Finding the share of As replaced by P that gives InAs (zinc blende) the wanted volume per atom

The goal is a volume per atom of 26.461 Å³ for InAs (zinc blende), within 0.200 Å³. We vary the share of As replaced by P and calculate each setting with SevenNet-0 in SevenNet. Only 0, 25, 50, 75 and 100 % are available as settings for the runs.

The first run, at 25 %, gives 28.656 Å³. Since the value is too high and one point gives no direction, we add a run at 75 %, which yields 26.992 Å³.

Fitting a straight line to the last two runs puts the target near 91 %. We take 100 %, the closest setting, which yields 26.426 Å³. This meets the target of 26.461 Å³ within the tolerance, which ends the search after three runs.